Solution sheet: minimum direct gap of crystals of three elements

We look for a crystal with a minimum direct gap of 1.3 eV, allowing 0.1 eV. There are 8 candidates, all crystals of three elements. The calculations use HSE06+D3 in VASP, one candidate at a time.

The mean nearest-neighbour distance of every candidate is known from earlier calculations. Here they are.

| candidate | structure | mean nearest-neighbour distance (Å) |
|---|---|---|
| In2TeSe | P3m1 | 2.74 |
| TeH6C8 | P2_1 | 1.22 |
| Ga2TeSe | P3m1 | 2.51 |
| H3C4O | P2_1/c | 1.15 |
| CaCl2O4 | Ccce | 1.68 |
| H2C7S6 | P-1 | 1.43 |
| InBiSe3 | R3m | 2.78 |
| Al2TeSe | P3m1 | 2.54 |

Earlier results for crystals of three elements show that a larger mean nearest-neighbour distance mostly goes with a smaller minimum direct gap. We use this to choose.

Start with Al2TeSe. The result is 2.3 eV. This is too high, so we need a larger mean nearest-neighbour distance. InBiSe3 has 2.78 Å. Its result is 1.4 eV. The result meets 1.3 eV. This is the crystal we sought, found after two runs.